### Crystals that contain hydrogen: a search by maximum zone-centre phonon frequency without LO shift

Using SevenNet-l3i5+D3(BJ) in SevenNet, I calculate the maximum zone-centre phonon frequency without LO shift of 10 crystals that contain hydrogen one by one until one comes to 1186.61 cm⁻¹, within 100.00 cm⁻¹.

Earlier calculations give the mean nearest-neighbour distance for each candidate, as listed here.

| candidate | structure | mean nearest-neighbour distance (Å) |
|---|---|---|
| LiNbSbHO6 | R3 | 1.755 |
| CaHBr | P4/nmm | 2.533 |
| Na2InH4BrO4 | P4/nmm | 1.426 |
| RbNaHI | P4mm | 2.688 |
| H8Se3C16 | P2_12_12_1 | 1.269 |
| Na2CaH2Cl2 | P4/mmm | 2.534 |
| CsNaH2O2 | Pm | 1.504 |
| KCdHCO3 | P-6m2 | 1.665 |
| LaH2F | P6/mmm | 2.331 |
| NaCuH2S2 | Pm | 1.727 |

Earlier results for crystals that contain hydrogen show that those with a larger mean nearest-neighbour distance mostly have a lower maximum zone-centre phonon frequency without LO shift. I use this to choose the next candidate.

The first candidate is RbNaHI, and its maximum zone-centre phonon frequency without LO shift comes out as 668.84 cm⁻¹. Since the value is too low, I move to CaHBr, whose mean nearest-neighbour distance is smaller at 2.533 Å. The result is 1171.50 cm⁻¹. With this result I have found the crystal I was looking for.